HfTiMo2Si8 (Pm), volume per atom. Want 14.582 Å³, within 0.020 Å³. Will scan biaxial strain in the (100) plane. PBEsol calculations in the unnamed plane-wave code. The available settings are -1.6, -0.8, 0, +0.8 and +1.6 %. Nothing in between can be run.

Run 1, at 0 %, gives 14.467 Å³. Value too low at this point. Stretching a crystal usually gives it more volume, so we try +1.6 % next. The run gives 14.717 Å³. By a straight line through the last two points, the target lies at about +0.74 %. The run at +0.8 %, the closest setting available, gives 14.589 Å³. This is within the tolerance of the target. The search ends.